We want to know the biaxial strain in the (0001) plane at which Li2NbBiO6 (R-3) has a band gap of 1.10 eV, to within 0.01 eV. The runs below were done with PBE in GPAW. Calculations are available only at the following settings: 0, +0.75, +1.5 and +2.25 %.

A first calculation at +2.25 % yields 1.07 eV. The first run was made at an extreme setting, and the result was below the target. Only one side of the range is left to try. With +1.5 % the value is 1.10 eV. That is close enough to the target of 1.10 eV, and the search ends after two runs.